The strain along [0001] under uniaxial stress is sought at which the volume per atom of InCuO2 (P6_3/mmc) reaches 13.739 Å³, within 0.004 Å³. This is answered by calculations with PET-OMAD-S in UPET. Runs are possible only at 0, +1, +2 and +3 %.

First, 0 % is tried. It gives 13.653 Å³. +2 % is chosen next. The reason is that the current value is too low and stretching a crystal usually gives it more volume. The run at +2 % gives 13.711 Å³. The last two runs are joined by a straight line. It meets the target at about +3.0 %. At +3 %, the nearest setting, 13.741 Å³ is found. This is within the tolerance, and the search ends.